We sought, among 10 crystals that contain chlorine, a crystal with an elastic constant C13 of 38.54 GPa, within 2.00 GPa. The elastic constant C13 was calculated for one candidate at a time with LDA in VASP. Each candidate's volume per atom is already known from earlier calculations, and the values are tabulated as follows.

| candidate | structure | volume per atom (Å³) |
|---|---|---|
| CaClF | P4/nmm | 15.9 |
| Ba2NCl | R-3m | 25.8 |
| CsBa2PCl2 | P-6m2 | 34.1 |
| Na3ICl2 | P-6m2 | 24.2 |
| BaCaCl2F2 | P4mm | 18.7 |
| Rb3ICl2 | P-6m2 | 36.2 |
| PbClF | P4/nmm | 19.0 |
| SrClF | P4/nmm | 18.4 |
| Sr2NCl | R-3m | 21.6 |
| CsPbBr2Cl | P4/mmm | 37.1 |

The choice of the next candidate draws on earlier results for crystals that contain chlorine, in which a larger volume per atom was mostly accompanied by a lower elastic constant C13.

1. The first candidate is CsPbBr2Cl, for which the elastic constant C13 comes out at 8.11 GPa.
2. Being below the target, this result points to a smaller volume per atom. Na3ICl2, with 24.2 Å³, was therefore calculated next and gives 14.43 GPa.
3. This is too low, so a crystal with a smaller volume per atom was chosen next: CaClF, with a volume per atom of 15.9 Å³. It gives 54.89 GPa.
4. A linear estimate from the two most recent results places the target near a volume per atom of 19.3 Å³. The nearest remaining candidate is PbClF, with 19.0 Å³, which yields 54.49 GPa.
5. Since the result is too high, a candidate with a larger volume per atom was selected, namely Sr2NCl (21.6 Å³), which gives 36.75 GPa.

The search thus ends with this crystal, whose value agrees with the target of 38.54 GPa within the tolerance.